Selecting one of the crystals of the WC type by its lattice parameter c

We search 8 crystals of the WC type for a lattice parameter c of 3.94 Å, within 0.07 Å. Each candidate is calculated in turn with LDA in GPAW 26.7.0.

We already have the mean atomic mass for every candidate, as follows.

| candidate | mean atomic mass (u) |
|---|---|
| AgMo | 102 |
| RuW | 142 |
| ScN | 29 |
| GaP | 50 |
| AgPd | 107 |
| MoP | 63 |
| TaAs | 128 |
| TiN | 31 |

Earlier results for crystals of the WC type show that those with a higher mean atomic mass mostly have a larger lattice parameter c. This guides the choice.

First candidate: GaP. Result: 3.11 Å. To bring the value up, a crystal with a higher mean atomic mass is chosen. This is AgMo (102 u), which gives 4.83 Å. Linear estimate: a mean atomic mass of about 75 u. Nearest candidate left: MoP, with 63 u. Result: 3.15 Å. The search ends without a match. Based on the results so far and the search rule, the wanted crystal should have a mean atomic mass between 63 u and 102 u. No untried candidate falls in that range. The closest result was for MoP, at 3.15 Å.